Density of states near the Fermi level of AlCo (P2_13) and the biaxial strain in the (111) plane required for a given value

The density of states near the Fermi level of AlCo (P2_13) is to be brought to 0.82 states/eV per atom, within 0.01 states/eV per atom, by adjusting the biaxial strain in the (111) plane. Each run is a PBEsol calculation in VASP. Only the settings 0, +1.5, +3 and +4.5 % may be used for the runs.

At +3 %, the starting point, the result is 0.87 states/eV per atom. The result lies above the target. To learn which way to go, a second calculation is made at +4.5 %, giving 0.94 states/eV per atom. The straight line through the two most recent results meets the target at about +1.9 %. The nearest possible setting is +1.5 %, and it gives 0.82 states/eV per atom. That result lies within the tolerance, and the search is complete.

The complete sequence of runs is tabulated below.

```
strain (%),DOS within 0.2 eV of the Fermi level (states/eV per atom)
3,0.87
4.5,0.94
1.5,0.82
```